We seek a crystal with a formation energy of -0.282 eV/atom, within 0.020 eV/atom, among 14 crystals that contain copper. Each candidate is calculated in turn with OFR2, using VASP 6.6.1.

The table below lists the mean nearest-neighbour distance for each candidate. These values come from earlier calculations.

| candidate | mean nearest-neighbour distance (Å) |
|---|---|
| Cu2HgSiTe4 (I-42m) | 2.58 |
| CuAu (CsCl type) | 2.65 |
| Al4CuMo (I4/mmm) | 2.57 |
| TiAl4Cu (I4/mmm) | 2.62 |
| CuPd (CsCl type) | 2.57 |
| CuAg (CsCl type) | 2.63 |
| CuRu5 (P-6m2) | 2.61 |
| Ta2Cu3 (I4/mmm) | 2.63 |
| BeCu2GeSe4 (I-4) | 2.30 |
| Al2Cu (I4/mcm) | 2.50 |
| BeCu2GeTe2Se2 (C2) | 2.36 |
| V3Cu (Pm-3n) | 2.40 |
| BeCu2GeTe4 (I-4) | 2.49 |
| BaNiCu2 (R3m) | 2.54 |

For crystals that contain copper, those with a larger mean nearest-neighbour distance have mostly shown a higher formation energy in earlier results. The choice of the next candidate follows this pattern.

For the first candidate, Ta2Cu3, the formation energy is 0.110 eV/atom. The value exceeds the target, so the search moves to a smaller mean nearest-neighbour distance. The next candidate, BeCu2GeTe2Se2, has 2.36 Å. It yields -0.272 eV/atom. This crystal meets the target of -0.282 eV/atom within the tolerance. Two runs were needed in total.